### Finding the biaxial strain in the (001) plane that gives Mg3In3Si2 (Pm) the wanted mean nearest-neighbour distance

For Mg3In3Si2 (Pm), we look for the biaxial strain in the (001) plane at which the mean nearest-neighbour distance comes to 2.7548 Å, allowing 0.0030 Å either way. We use PBE in VASP for each calculation. For this question, the runs are limited to -3.6, -2.4, -1.2 and 0 %. Other settings cannot be computed here.

At 0 %, the first calculation gives 2.7796 Å.
Our result is too high, so we need to move the setting. We know that stretching a crystal usually moves its atoms apart. That points us to -2.4 %, which gives 2.7333 Å.
If we draw a straight line through the last two results, it hits the target at about -1.3 %. We run the nearest available setting, -1.2 %, and get 2.7565 Å.
Good, that lies within the tolerance of the target value. The search ends here.